**The pressure at which NiSb (NiAs type) reaches a given lattice parameter a**

The runs below search for the pressure that gives NiSb (NiAs type) a lattice parameter a of 3.913 Å, allowing 0.007 Å either way. They were done with PBEsol in Quantum ESPRESSO 7.5. The data set contains runs for 0, 5, 10, 15 and 20 GPa, and for no other settings.

A first run is made at 5 GPa. It gives 3.872 Å. At this point the value is too low. The search continues on the side given by the fact that pressure usually shortens the lattice parameters, which leads to 0 GPa and a result of 3.917 Å. That lies close enough to the target of 3.913 Å, so no further runs are needed. An interpolation between the runs puts the setting for exactly 3.913 Å at about 0.44 GPa.